The goal is to find the biaxial strain in the (100) plane that brings the volume per atom of ZrHf2WC4 (C2/m) to 11.761 Å³, with a tolerance of 0.010 Å³. Each run is an r2SCAN calculation in VASP. The settings you can choose from are -1.5, -1, -0.5 and 0 %, and nothing in between can be run.

The first run, at -1.5 %, gives 11.672 Å³.

The current value is too low. We know that stretching a crystal usually gives it more volume. That points to -0.5 % as the next setting, and it gives 11.839 Å³.

The linear estimate from the last two runs is about -0.97 %. Of the available settings, -1 % is nearest. It gives 11.755 Å³.

That meets the target of 11.761 Å³ within the tolerance, and the search ends.